The goal is the strain along [001] under uniaxial stress that brings the birefringence of GeSe2 (I-42d) to 0.0510, within 0.0020. We calculate with r2SCAN in the unnamed plane-wave code. Runs exist only at the following settings: -1, -0.5, 0, +0.5 and +1 %.

Starting at 0 %, the calculation gives 0.0661. That is too high, and one run does not show which way to go, so a second run follows at -0.5 %. It gives 0.0578. A straight line through the two latest runs hits the target at roughly -0.91 %. At -1 %, the nearest available setting, the result is 0.0501. With this result inside the tolerance, the search is complete.